Calculations with MACE-MPA-0 in MACE are made one candidate at a time, to find which of 10 crystals that contain titanium has an elastic constant C11 of 187.42 GPa, within 9.00 GPa. Previous calculations supply the mean nearest-neighbour distance for all of the candidates, collected here.

| candidate | structure | mean nearest-neighbour distance (Å) |
|---|---|---|
| TiMoSi | half-Heusler | 2.56 |
| TiAl2Ag | P4/mmm | 2.79 |
| Ti4VCN4 | R3m | 2.10 |
| TiZnN2 | I-42d | 1.97 |
| SrTi2PbO6 | I4mm | 2.04 |
| Nd2TiAlO6 | P4/mmm | 2.06 |
| TiAg3 | Cu3Au type | 2.94 |
| TiVSiC | R3m | 2.20 |
| TiWTe8 | P422 | 2.84 |
| TiAgRhRu | F-43m | 2.71 |

Earlier results for crystals that contain titanium show that those with a larger mean nearest-neighbour distance mostly have a lower elastic constant C11, which helps guide the choice.

To begin, Ti4VCN4 is calculated. Its elastic constant C11 is 441.72 GPa. Above the target, then. Next in line is TiAg3, chosen for its larger mean nearest-neighbour distance of 2.94 Å, and it gives 95.18 GPa. The last two points suggest, along a straight line, a mean nearest-neighbour distance near 2.72 Å. Among those left, TiAgRhRu is closest at 2.71 Å, and its result is 194.96 GPa. This crystal fits, and the search ends here.